Which of the crystals that contain tantalum meets a set mean nearest-neighbour distance

The goal is a mean nearest-neighbour distance of 2.5960 Å, within 0.0200 Å, among 8 crystals that contain tantalum. Each candidate is calculated in turn, using rev-vdW-DF2 in CP2K 2026.2. Below, every candidate appears with its known mean atomic mass.

| candidate | mean atomic mass (u) |
|---|---|
| YTaSe4 (P-6m2) | 97.6 |
| TaSn (P6_3/mmc) | 149.8 |
| TaNbN2 (P-3m1) | 75.5 |
| Hf4Ta3C7 (C2/m) | 95.8 |
| TaP (P-62m) | 106.0 |
| TaCr2WP4 (Amm2) | 74.1 |
| Ti3Ta3Al2C4 (P-3m1) | 65.7 |
| TaSe2 (CdI2 type) | 113.0 |

Earlier results for crystals that contain tantalum show that those with a higher mean atomic mass mostly have a larger mean nearest-neighbour distance. This guides the choice of candidates.

For Ti3Ta3Al2C4, the first candidate, the result is 2.2573 Å.

Below target, so we choose a higher mean atomic mass. TaP (106.0 u) gives 2.4336 Å.

A linear estimate based on the last two results gives a mean atomic mass of about 143.1 u. Of the remaining crystals, TaSn is closest at 149.8 u, and its result is 2.7638 Å.

Above target, so we choose a lower mean atomic mass. TaSe2 (113.0 u) gives 2.6090 Å.

Here the search ends, since this is the crystal that was looked for.